Finding a suitable formation energy among crystals that contain bismuth

The question addressed here is which of 14 crystals that contain bismuth reaches a formation energy of -2.13 eV/atom, allowing a deviation of 0.10 eV/atom. Candidates were calculated singly with PBE in VASP.

The mean atomic mass is available for all candidates and is tabulated here.

```
candidate            mean atomic mass (u)
BiF3 (Fm-3m)                           66
LiNb2BiO6 (P4/mmm)                     50
Ca4Li2PbBi (R-3m)                      74
SrCaCr2Bi4 (P4mm)                     133
Li2CdNi11Bi7 (Pm)                     106
Nd3MnBi5 (P6_3/mcm)                   170
La2InBiO6 (P-6m2)                      70
InAgBi2 (Immm)                        160
TiFe2Sn3Bi (Pnma)                     104
In2Ag3Bi2 (C2/m)                      139
YSc2BiO6 (P-6m2)                       48
GaInBiAs (P3m1)                       117
AgAuBi2 (Immm)                        181
Ge2Bi2O7 (Fd-3m)                       61
```

Earlier results for crystals that contain bismuth show that those with a higher mean atomic mass mostly have a higher formation energy. This tendency guides the choice of the next candidate. For YSc2BiO6, the first candidate, the calculated formation energy is -2.93 eV/atom. The next candidate is Ca4Li2PbBi, selected for its higher mean atomic mass of 74 u, since the previous value was too low. Its result is -0.44 eV/atom. Linear estimate from the last two results: a mean atomic mass of about 56 u. The closest remaining candidate is Ge2Bi2O7, at 61 u. It gives -1.42 eV/atom. Linear estimate from the last two points: target at a mean atomic mass of about 52 u. Closest remaining candidate: LiNb2BiO6, at 50 u. Result: -2.06 eV/atom. This is the crystal that was looked for, and the search concludes after four runs.